Here the goal is a band gap of 1.20 eV, to within 0.10 eV, among 9 crystals that contain hafnium. I did the calculations one by one with r2SCAN+D3(BJ) in the unnamed plane-wave code. Before these calculations, the geometries had already been relaxed with PBEsol.

I started from the mean atomic mass, which is known for all candidates:

<table>
<tr><th>candidate</th><th>structure</th><th>mean atomic mass (u)</th></tr>
<tr><td>Hf3N4</td><td>Fd-3m</td><td>84.5</td></tr>
<tr><td>HfSi3Ge2N8</td><td>Pm</td><td>37.1</td></tr>
<tr><td>ZrHfSi3GeN8</td><td>Pm</td><td>38.5</td></tr>
<tr><td>Zr2HfSi3N8</td><td>Pm</td><td>39.8</td></tr>
<tr><td>HfTi3O8</td><td>Cm</td><td>37.5</td></tr>
<tr><td>Hf2Pd</td><td>I4/mmm</td><td>154.5</td></tr>
<tr><td>Zr4HfO10</td><td>R-3m</td><td>46.9</td></tr>
<tr><td>ErHf</td><td>WC type</td><td>172.9</td></tr>
<tr><td>HfTi3S8</td><td>Cm</td><td>48.2</td></tr>
</table>

I chose the next candidate using a trend from earlier results: for crystals that contain hafnium, a higher mean atomic mass mostly means a smaller band gap.

I began with ZrHfSi3GeN8. Its band gap comes out at 2.62 eV. With the value too high, the next candidate is Hf3N4, with a higher mean atomic mass (84.5 u). It yields 1.27 eV. This is the one, and the search ends here.